Question for this entry: which of the 9 crystals that contain tellurium reaches a minimum direct gap of 0.497 eV (within 0.100 eV)? Each candidate gets its own r2SCAN calculation in VASP.

Known beforehand for all candidates: the mean atomic mass, as follows.

```
candidate          mean atomic mass (u)
GeTe2O6 (P2_1/c)                     47
Zn4CdTe4Se (R3m)                     96
SnTe (P6_3/mmc)                     123
Ba2WTeO8 (I-4)                       60
Cd4Te3Se (Pmm2)                     114
SrTe2C2N2 (C2/c)                     56
Mg2Zn2Te3S (Pmm2)                    74
LiInTe2 (R3m)                        94
Bi4TeSO4 (Cmmm)                     106
```

For crystals that contain tellurium, earlier results suggest that when the mean atomic mass is higher, the minimum direct gap is mostly smaller. That guides my next pick.

I started with GeTe2O6 and got 4.529 eV. Above target. Next candidate: SnTe, mean atomic mass 123 u, which is higher. It gives 0.531 eV. This is within tolerance, so the search ends here after two runs.